Using r2SCAN in VASP 6.6.1, we searched for the strain along [010] under uniaxial stress at which the density of W4MoC5 (Cm) equalled 14.258 g/cm³ within 0.010 g/cm³. Only -3, -2, -1 and 0 % were open to calculation, so the answer had to be chosen from among these values.

At 0 %, the first calculation gave 14.169 g/cm³.

The result so far was too low. Since stretching a crystal usually lowers its density, the next run used -1 %, which gave 14.254 g/cm³. The result was close enough to 14.258 g/cm³, within the tolerance, and the search stopped here.